Goal: find the pressure that gives B2SbAs (R3m) a density of 6.03 g/cm³, to within 0.03 g/cm³. Each run is a PBEsol calculation in VASP. The search is limited to 0, 2, 4 and 8 GPa. Runs at other settings are not possible.

First run: 4 GPa, giving 5.92 g/cm³. So far the result is too low. We know that pressure raises the density. This points to 8 GPa, which gives 6.09 g/cm³. Neighbouring settings 4 GPa and 8 GPa bracket the target of 6.03 g/cm³. Neither result is close enough. The nearer one is 8 GPa, with 6.09 g/cm³. A straight line between them meets the target at about 6.6 GPa.